A target band gap among crystals that contain oxygen

Using LDA in the unnamed code, we work through 13 crystals that contain oxygen, one at a time, in search of a band gap of 2.3 eV within 0.2 eV. The table below lists the known mean atomic mass of every candidate.

| candidate | structure | mean atomic mass (u) |
|---|---|---|
| CaTiO3 | I4/mcm | 27.19 |
| PbO2 | rutile | 79.73 |
| SiO2 | P4_2/mnm | 20.03 |
| SiO2 | Ima2 | 20.03 |
| SrMoO4 | I4_1/a | 41.26 |
| Ni2SiO4 | spinel | 29.92 |
| HgO | P3_121 | 108.29 |
| CaTiO3 | Pnma | 27.19 |
| LaAlO3 | cubic perovskite | 42.78 |
| LaRuAsO | P4/nmm | 82.73 |
| ZnO | P4_2/mnm | 40.69 |
| LaTiO2N | Pmma | 46.56 |
| In2CdO4 | spinel | 58.01 |

Earlier results establish a rule that holds for crystals that contain oxygen: as the mean atomic mass rises, the band gap mostly falls. This rule steers the search.

The first candidate is LaRuAsO, and its band gap comes out as 0.0 eV.

We continue with LaTiO2N, whose mean atomic mass is lower at 46.56 u, because the last result is too low. This yields 0.7 eV.

To bring the result up, we take a crystal with a lower mean atomic mass, namely CaTiO3 (I4/mcm) at 27.19 u. Its result is 2.4 eV.

This crystal meets the target of 2.3 eV, and the search stops.